### Screening minimum direct gaps of crystals that contain oxygen

Goal: find, among 13 crystals that contain oxygen, a crystal whose minimum direct gap is 2.59 eV within 0.10 eV. Calculations use PBE in the unnamed code, one candidate at a time.

Earlier calculations already give the formation energy of every candidate, listed below.

```
candidate  structure  formation energy (eV/atom)
SrBe3O4        P-62c                     -2.7498
LaScAl2O6      P-3m1                     -3.0679
Na2Hf2O5      P4/mmm                     -2.7186
TiZn2SnO6       C2/m                     -1.9194
KBa4Bi3O      I4/mcm                     -1.2665
KLa2TaO6        P4mm                     -2.9367
InCu7O4         C2/m                     -0.4119
Mg2ZrTiO6       I4/m                     -2.7167
TiO2        P4_2/mnm                     -3.0168
HfTi2SnO8         P2                     -2.7574
Cd2SnO4         Pbam                     -1.3020
LiAuO           Fddd                     -0.9157
ZrHf3O8         Amm2                     -3.4015
```

Earlier results for crystals that contain oxygen show that those with a higher formation energy mostly have a smaller minimum direct gap. This guides the choice among the candidates. The search starts with SrBe3O4, whose minimum direct gap comes out at 4.12 eV. With the value too high, TiZn2SnO6 comes next for its higher formation energy of -1.9194 eV/atom, and it gives 2.20 eV. Too low. Next is Mg2ZrTiO6, which has a lower formation energy (-2.7167 eV/atom), giving 2.56 eV. Close enough to 2.59 eV. This crystal is the one, found after three runs.